Using PET-OMat-S in UPET, I searched for the share of Ta replaced by Nb at which Ta6CN2 (P-31m) has a longitudinal speed of sound of 6.12 km/s, with a tolerance of 0.07 km/s. Because the available runs cover just 0, 33.3, 66.7, 83.3 and 100 %, the question can only be answered to the resolution of these settings.

The search began with a run at 100 %, giving 6.76 km/s. The first run used the setting at one end of the available range, and the value it gave was too high. This meant that only the settings on one side of it were left to try, so the next run used 83.3 %, which gave 6.39 km/s. The last two runs, joined by a straight line, point to about 71 %. At 66.7 %, the closest setting to that, the value is 6.08 km/s. Since this is within the tolerance, the search stopped at this point, having taken three runs.